Matching a wanted volume per atom among crystals of four elements

The question is which of 13 crystals of four elements has a volume per atom of 24.742 Å³, within 0.800 Å³. The volume per atom is calculated with PBE in VASP 6.6.1, for one candidate at a time. The following table gives the mean atomic mass of every candidate. This property is known in advance.

```
candidate	structure	mean atomic mass (u)
HfTiCN	Cm	63.09
In4As2PN	Pm	81.76
Co4Ni2W6C	Fd-3m	112.94
Y3Sc2InN6	Cm	46.29
Zn5Hg2Te6S	R3m	108.98
ZrHf3PC3	Pmmm	86.71
Al3CoNiRu	P4mm	49.94
MnGaNi3Si	Pmma	54.80
MgCd2HgTe4	Amm2	120.01
Mg2TiSiO6	R3	22.06
ScGa6InN8	P-42m	43.14
Co2NiSn2S2	C2/m	68.30
Al3Ga2As4P	R3m	55.11
```

The choice is guided by earlier results. For crystals of four elements, those with a higher mean atomic mass mostly show a larger volume per atom.

First, MgCd2HgTe4 is calculated. The result is 35.938 Å³. This is too high. So the next candidate should have a lower mean atomic mass. It is In4As2PN, with a mean atomic mass of 81.76 u. It gives 24.905 Å³. That matches the target. No further crystal needs to be checked.